Finding a crystal with a chosen bulk modulus among crystals with the cubic perovskite structure that contain oxygen

I want to find, among 12 crystals with the cubic perovskite structure that contain oxygen, one with a bulk modulus of 80 GPa, within 4 GPa. I compute the candidates one after another with PET-OMat-S in UPET 0.3.1. For each candidate the mean nearest-neighbour distance is available from earlier calculations and is listed here.

| candidate | mean nearest-neighbour distance (Å) |
|---|---|
| LaTlO3 | 2.33 |
| HfPbO3 | 2.25 |
| CsBiO3 | 2.39 |
| NaTaO3 | 2.15 |
| BaPbO3 | 2.36 |
| TlBiO3 | 2.34 |
| KTaO3 | 2.18 |
| BaTaO3 | 2.23 |
| TiVO3 | 2.09 |
| BaCrO3 | 2.16 |
| BaSnO3 | 2.27 |
| MoPbO3 | 2.21 |

Guide for the search: among crystals with the cubic perovskite structure that contain oxygen, earlier results show that a larger mean nearest-neighbour distance mostly comes with a lower bulk modulus.

My first calculation is for MoPbO3. It gives 155 GPa. Since the result exceeds the target, I choose CsBiO3, with a larger mean nearest-neighbour distance of 2.39 Å. It yields 82 GPa. With this crystal the target is met, and I end the search after two runs.